## Finding a crystal of chosen density among crystals that contain niobium

The aim is to find, among 12 crystals that contain niobium, one with a density of 7.55 g/cm³, to within 0.20 g/cm³. The density is calculated with r2SCAN+rVV10 in VASP, one candidate at a time.

Listed below is the mean atomic mass of each candidate, known beforehand.

```
candidate              mean atomic mass (u)
Nb2O5 (Cm)                            37.97
Nb4WC5 (R-3m)                         61.55
NbSn2BiO6 (R3)                        63.53
NbTeS (P-6m2)                         84.19
NbVO4 (I-4m2)                         34.64
NbFeSb (half-Heusler)                 90.17
TiNb (WC type)                        70.39
HfNbCN (P3m1)                         74.35
K2TaNbO6 (C2)                         44.80
TiTa2NbN4 (P2/m)                      69.84
NbW2MoSe8 (Pmm2)                      99.03
Nb3Sn (Pm-3n)                         99.36
```

Among crystals that contain niobium, a higher mean atomic mass has mostly gone with a higher density in earlier results. The choice follows this. Candidate one is NbTeS: 6.02 g/cm³. That is too low. The next candidate has a higher mean atomic mass: Nb3Sn (99.36 u), which gives 8.79 g/cm³. A linear estimate from the last two results places the target near a mean atomic mass of 92.57 u. The closest remaining candidate is NbFeSb, at 90.17 u, which gives 8.70 g/cm³. Search closed without a match. On the results so far and the rule guiding the search, the wanted crystal should have a mean atomic mass between 84.19 u and 90.17 u, but none of the untried candidates falls within that range. The nearest result was that of NbFeSb, at 8.70 g/cm³.